For TiTa2NbSi8 (C222), the biaxial strain in the (010) plane is varied until the mean nearest-neighbour distance comes to 2.47 Å within 0.01 Å. Runs use UPET with PET-OMat-S. The available settings are -3.6, -2.4, -1.2 and 0 %. Runs at other settings are not possible.

Run 1 at 0 %: 2.55 Å.

The current value is too high. Since stretching a crystal usually moves its atoms apart, the next run uses −1.2 %, which gives 2.53 Å.

Since the last step fell short, the next run goes on to −2.4 % and gives 2.50 Å.

The last two runs give a linear estimate of about −3.6 %, so the next run is at −3.6 %, the nearest available setting. It gives 2.47 Å.

The tolerance is met, which completes the search after four runs.